Choosing from crystals of three elements on the basis of minimum direct gap

The task is to find, among 13 crystals of three elements, one with a minimum direct gap of 5.90 eV to within 0.30 eV. Candidates are calculated one by one with G0W0@PBE in ABINIT. The crystal structures had previously been relaxed with PBE.

The known mean atomic masses of the candidates are as follows.

| candidate | structure | mean atomic mass (u) |
|---|---|---|
| K2NaCl3 | P-3m1 | 34.6 |
| Sc2CS | P3m1 | 33.5 |
| TaAlO4 | P-4m2 | 45.3 |
| CsTlCl2 | P-3m1 | 102.0 |
| ScInO3 | P3m1 | 41.6 |
| Mg2ZnO3 | P-3m1 | 27.0 |
| CsTlI2 | P-3m1 | 147.8 |
| YScO3 | P3m1 | 36.4 |
| CsGeI3 | R3m | 117.2 |
| KClO3 | R3m | 24.5 |
| HfTiO4 | Cmmm | 48.4 |
| SnCO4 | I-4 | 32.5 |
| AlNO4 | I-4 | 17.5 |

For crystals of three elements, earlier calculations indicate that the minimum direct gap is mostly smaller where the mean atomic mass is higher. The selection of candidates follows this trend. The first candidate is CsTlI2, with a minimum direct gap of 4.51 eV. The result falls short of the target. The next candidate is therefore CsTlCl2, whose mean atomic mass is lower at 102.0 u, and it yields 5.68 eV. That result is within the tolerance, and this crystal is therefore the one sought.